### Finding the pressure that gives Li2GaAu (F-43m) a wanted Fermi velocity

We want the Fermi velocity of Li2GaAu (F-43m) to come to 10.925 ×10⁵ m/s, within 0.040 ×10⁵ m/s, by changing the pressure. Calculations with MS2 in VASP show when it does. The choice is limited to 0, 5, 10 and 15 GPa, the only settings at which runs can be made.

At 0 GPa, the first result is 10.576 ×10⁵ m/s. The first result, taken at an end of the range, was too low. That leaves settings on one side only, so we go on with 10 GPa, which yields 11.156 ×10⁵ m/s. Draw a straight line through the last two results: it hits the target near 6.0 GPa. The nearest setting we can use is 5 GPa, and it gives 10.941 ×10⁵ m/s. This meets the target within the tolerance, and the search ends.